Locating the strain along [0001] under uniaxial stress at which GeSn (P3m1) attains a prescribed density

We ask what strain along [0001] under uniaxial stress brings the density of GeSn (P3m1) to 5.54 g/cm³, allowing a deviation of 0.01 g/cm³. The answer is sought through calculations with PBEsol in SIESTA 5.4.2. The search is confined to the settings -3.6, -2.4, -1.2 and 0 %, since these are the only ones at which a run can be made.

The first run, at -1.2 %, gives 5.46 g/cm³.
It is known that stretching a crystal usually lowers its density. With the current value too low, this fixes the side on which the search must continue, and the run with -3.6 % returned 5.53 g/cm³.
With this value inside the tolerance, the search comes to an end.